Locating the share of Se replaced by S at which TaMoSe4 (single layer) attains a given mean nearest-neighbour distance

Calculations with r2SCAN in VASP are used to locate the share of Se replaced by S at which the mean nearest-neighbour distance of TaMoSe4 (single layer) reaches 2.49 Å to within 0.01 Å. Runs are limited to 0, 25, 50, 75 and 100 %, and no intermediate settings are available.

The first run, at 50 %, gives 2.47 Å. The value falls short of the target. Since one run alone does not indicate the direction, we try 100 % next and obtain 2.43 Å.

The last two results define a straight line that meets the target at about 25 %. At 25 %, the nearest setting available, the value is 2.49 Å. With this, the target of 2.49 Å is met within the tolerance, and the search stops here.